We look for the strain along [11-20] under uniaxial stress at which SiGe11 (P3m1) has a uniaxial stress of -1.88 GPa, within 0.20 GPa, using PET-OMat-S in UPET. Runs are possible only at the following settings: -1.5, -0.75, +0.75 and +1.5 %.

Our first run is at +1.5 %. It yields 1.49 GPa.

The current result is too high. We know that more stretching needs more tensile stress, so we move to +0.75 %, and the value there is 0.74 GPa.

A straight line through the two latest results hits the target at about -1.87 %. The closest setting is -1.5 %, with a result of -1.76 GPa.

This meets the target of -1.88 GPa within the tolerance, so no further runs are needed. In total the search took three runs.